The question was which of 10 films with (100) faces reaches a work function of 2.9 eV within 0.1 eV, and we answered it by calculating one candidate at a time with PBEsol in Quantum ESPRESSO 7.5.

Earlier calculations give the mean nearest-neighbour distance of each candidate, listed below.

| candidate | crystal structure | film | mean nearest-neighbour distance (Å) |
|---|---|---|---|
| CoReB(100) | – | 8 Å, Co at the surface | 2.122 |
| HfSi(100) | – | 10 Å, Hf at the surface | 2.539 |
| Al4CuRh(100) | I422 | 12.0 Å | 2.493 |
| SnPb(100) | Pmma | 9.5 Å | 2.885 |
| VO2(100) | P4_2/mnm | 4.5 Å | 1.788 |
| TiGaSb(100) | Fdd2 | 3.9 Å | 2.606 |
| Ca3Au(100) | Pnma | 11.7 Å | 2.982 |
| Nb4V2C3N3(100) | C2/m | 4.6 Å | 2.030 |
| TaNbN2(100) | Imm2 | 7.3 Å | 2.128 |
| Pt2Si(100) | I4/mmm | 9.8 Å | 2.434 |

For films with (100) faces, earlier results show a smaller work function mostly where the mean nearest-neighbour distance is larger, so this trend guides the search.

For TiGaSb(100), the first candidate, the work function is 4.5 eV.

The result exceeds the target, so the next choice was Ca3Au(100), with its larger mean nearest-neighbour distance of 2.982 Å. It gives 2.9 eV.

That is close enough to the target, 2.9 eV, and the search ends with this crystal after two runs.